The aim is to find, among 12 indium-doped crystals that contain phosphorus, one with a change in volume per atom of 0.35 % to within 0.06 %. Each candidate was calculated in turn with PET-MAD-S 1.6 in UPET. Earlier calculations give the distance to the site's neighbours of each candidate:

\begin{tabular}{lrrr}
\hline
candidate & crystal structure & defect & mean distance to neighbours (Å) \\
\hline
GaP & wurtzite & In-doped, cell of 36 atoms & 2.504 \\
Mg2CdAsP & P3m1 & In-doped, cell of 30 atoms & 2.631 \\
Al2Ga3As2P3 & R3m & In-doped, cell of 30 atoms & 2.576 \\
CdSnP2 & R3m & In-doped, cell of 28 atoms & 2.548 \\
Al3GaP2N2 & P3m1 & In-doped, cell of 32 atoms & 2.205 \\
AlGaAsP & Pmm2 & In-doped, cell of 32 atoms & 2.568 \\
GaAlP2 & Cm & In-doped, cell of 32 atoms & 2.510 \\
Ga5As4P & I-4 & In-doped, cell of 30 atoms & 2.595 \\
Zn2Si2As3P & C2 & In-doped, cell of 48 atoms & 2.557 \\
CaMgHf2P4 & P4/mmm & In-doped, cell of 64 atoms & 2.698 \\
Al4GaP5 & R3m & In-doped, cell of 30 atoms & 2.519 \\
AlGa3PN3 & P3m1 & In-doped, cell of 32 atoms & 2.153 \\
\hline
\end{tabular}

Going by earlier results for indium-doped crystals that contain phosphorus, candidates with a larger distance to the site's neighbours should mostly have a smaller change in volume per atom, so the choice is made on that basis. The search starts with In-doped Zn2Si2As3P, giving 1.43 %. Too high. A larger distance to the site's neighbours should help, so In-doped CaMgHf2P4 (2.698 Å) comes next, giving 0.37 %. So this is the one, and the search is complete after two runs.